### Screening crystals of three elements by minimum direct gap

Among 12 crystals of three elements, one with a minimum direct gap of 5.8 eV is sought. The tolerance is 0.1 eV. Candidates are calculated one after the other with PBE in GPAW 26.7.0. Relaxation of the structures was done first, with r2SCAN. Each candidate's mean atomic mass is given in the following table.

```json
[
  {"candidate": "Al2Hg3S6 (R3)", "mean atomic mass (u)": 77.1},
  {"candidate": "Pb2SeS (P4/nmm)", "mean atomic mass (u)": 131.4},
  {"candidate": "Al2SiO5 (Cmcm)", "mean atomic mass (u)": 20.3},
  {"candidate": "Hf2TiO6 (P-3m1)", "mean atomic mass (u)": 55.6},
  {"candidate": "KSbO3 (R-3)", "mean atomic mass (u)": 41.8},
  {"candidate": "TaNO (P2_1/c)", "mean atomic mass (u)": 70.3},
  {"candidate": "SnSeS (Imma)", "mean atomic mass (u)": 76.6},
  {"candidate": "ZrSnO4 (C2)", "mean atomic mass (u)": 45.7},
  {"candidate": "Zn6SeS5 (P3m1)", "mean atomic mass (u)": 52.6},
  {"candidate": "HfSi4C5 (I-4)", "mean atomic mass (u)": 35.1},
  {"candidate": "Zr3HfSe8 (Amm2)", "mean atomic mass (u)": 90.3},
  {"candidate": "KMgBi (P4/nmm)", "mean atomic mass (u)": 90.8}
]
```

Earlier results for crystals of three elements show a trend. Those with a higher mean atomic mass mostly have a smaller minimum direct gap. This guides the choice. The rule applies only to crystals of three elements.

1. A first calculation for TaNO gives 2.1 eV.
2. The result is below the target. So a crystal with a lower mean atomic mass comes next: Al2SiO5, at 20.3 u. It yields 5.8 eV.

This crystal is the one sought. The search ends.